The lattice parameter b of Si5Ge (Pm) as a function of share of Si replaced by Ga

At which share of Si replaced by Ga does the lattice parameter b of Si5Ge (Pm) reach 3.910 Å, within 0.001 Å? We answer this with MACE-MPA-0 calculations in MACE 0.3.16. The choice of settings is limited to 0, 2.5, 5 and 10 %.

The search begins at 5 %, with a result of 3.905 Å. Since the value is too low and the direction is unknown, we try 2.5 %. This gives 3.899 Å. The result moved away from the target, so we switch to 10 % on the other side and get 3.910 Å. This meets the target of 3.910 Å within the tolerance, and the search stops.